This search asks at which biaxial strain in the (001) plane MnNi3O4 (P2/m) reaches a density of 6.21 g/cm³, within 0.01 g/cm³. LAMMPS with rigid-ion Morse supplies the values. The available runs use -1, 0, +1 and +2 %, and nothing lies in between.

The first run, at 0 %, gives 6.38 g/cm³. The current result is too high. Since stretching a crystal usually lowers its density, the next run moves to +1 %, which gives 6.29 g/cm³. Drawing a straight line through the last two results, we expect the target at about +1.9 %. The closest setting we can use is +2 %, which yields 6.21 g/cm³. The result falls within the tolerance, which completes the search.